Using Quantum ESPRESSO with PBEsol, we search for the thickness of a hydrogen-capped film with (110) faces at which the minimum direct gap of SiC (zinc blende) equals 1.762 eV to within 0.060 eV. Only the following settings can be computed: 4.6, 7.7, 10.8 and 13.9 Å.

The first run, at 4.6 Å, gives 2.758 eV. Too high at the first, end-of-range setting. That leaves settings on one side only. The next, 10.8 Å, gives 1.790 eV. That lies close enough to the target of 1.762 eV, and the search is complete after two runs.